We want the thickness of a film with (110) faces at which the electron affinity of GaAs (zinc blende) reaches 4.15 eV, within 0.02 eV. rSCAN calculations in GPAW 26.7.0 answer this. PBE provides the relaxed structures. The calculations here start from them. Only a fixed set of settings is available: 4.1, 10.2, 16.3 and 22.4 Å.

We begin with 16.3 Å. This gives 4.19 eV. The result lies too high. A single run cannot show the trend. We test 22.4 Å and get 4.31 eV. Wrong direction. We switch to 10.2 Å on the other side and get 4.14 eV. The result is within the tolerance, so no further run is needed.